Problem: find the biaxial strain in the (001) plane at which the strain normal to the plane of GaAs (zinc blende) reaches -1.22 % within 0.10 %. The strain normal to the plane is calculated with PBE in CP2K 2026.2. Only the settings -1.5, -0.75, +0.75 and +1.5 % can be computed.

The first run, at -1.5 %, gives 1.24 %. The current result is too high, and a crystal that is stretched in a plane usually gets thinner across it. The search therefore moves to -0.75 %. Result: 0.62 %. The linear estimate based on the last two runs is +1.48 %. At +1.5 %, the nearest setting available, the result is -1.23 %. With this result the target of -1.22 % is reached within the tolerance, and the search stops.